### Solution: choosing among crystals of space group R3m by elastic constant C12

The task is to find, among 14 crystals of space group R3m, a crystal whose elastic constant C12 is 113 GPa to within 4 GPa. The elastic constant C12 is computed with MACE-MPA-0 in MACE 0.3.16, one crystal after another.

The table below lists the mean nearest-neighbour distance for each candidate, taken from earlier calculations.

| candidate | mean nearest-neighbour distance (Å) |
|---|---|
| TaSi7C8 | 1.917 |
| Cu4PbP10 | 2.252 |
| RbScPBr | 2.890 |
| Zr4N3 | 2.285 |
| Li2Ag | 2.812 |
| HfTa2MoC4 | 2.229 |
| TaNb3P3C | 2.398 |
| HfTiWC | 2.344 |
| GdTlTeSe | 3.106 |
| GaB6P7 | 1.982 |
| Al7GaCu4 | 2.503 |
| Ga2In5Sb7 | 2.787 |
| NiAg2Ru | 2.634 |
| RbAgIBr | 3.135 |

What we know from crystals of space group R3m is that a larger mean nearest-neighbour distance tends to come with a lower elastic constant C12. The choice of candidates follows from this.

Starting with HfTa2MoC4, we find an elastic constant C12 of 207 GPa. That is too high, so the next candidate has a larger mean nearest-neighbour distance: RbScPBr, with 2.890 Å. It gives 27 GPa. Fitting a straight line to the last two results points to a mean nearest-neighbour distance of about 2.574 Å. The nearest candidate left is NiAg2Ru with 2.634 Å, and we find 112 GPa. The search ends here, since this is the crystal we wanted.